### Tuning the volume per atom of TaW3C2 (P6_3/mmc) by biaxial strain in the (10-10) plane

This section reports on a search for the biaxial strain in the (10-10) plane at which TaW3C2 (P6_3/mmc) attains a volume per atom of 12.567 Å³, with a tolerance of 0.010 Å³. All runs use PBEsol in GPAW. Runs are possible at -2.25, -1.5, -0.75 and 0 % and at no other settings.

The initial run was made at 0 % and produced 12.736 Å³.

Because stretching a crystal usually gives it more volume, a value that is too high indicates which side of the range to pursue. The run at −1.5 % was chosen on that basis and yields 12.562 Å³.

This lies within the tolerance of the target, and the search is concluded after two runs.

If the runs are interpolated, 12.567 Å³ exactly is expected at approximately −1.457 %.